# Adjustment of pressure for a prescribed band gap of Hf5SiN8 (R-3m)

At which pressure does the band gap of Hf5SiN8 (R-3m) reach 2.193 eV, within 0.007 eV? This is determined by calculations with HSE06@PBE in GPAW 26.7.0. Relaxation of the crystal structures had been carried out with PBEsol in advance. No settings other than 0, 5, 10 and 15 GPa were considered in the calculations.

At 0 GPa, the first run yields 2.244 eV.

A value that was too high was obtained in the first run, which used one of the two extreme settings. The remaining candidates all lay on one side, and 5 GPa was taken next. The result was 2.196 eV.

The deviation from the target is within the tolerance. The search was therefore closed.